I looked for the biaxial strain in the (001) plane that brings the mean nearest-neighbour distance of GeNi2O4 (spinel) to 1.8546 Å, within 0.0007 Å, using PBEsol in VASP. Only -1.6, -0.8, 0, +0.8 and +1.6 % are available as settings for the runs, so intermediate values can't be checked directly.

At 0 %, the first calculation comes out at 1.8658 Å. As the value is too high and stretching a crystal usually moves its atoms apart, the search shifts to -1.6 %. That run gave 1.8542 Å.

That sits within the tolerance of the target, so no further runs are needed. Total: two runs. Interpolated between the runs, the setting for exactly 1.8546 Å is about -1.545 %.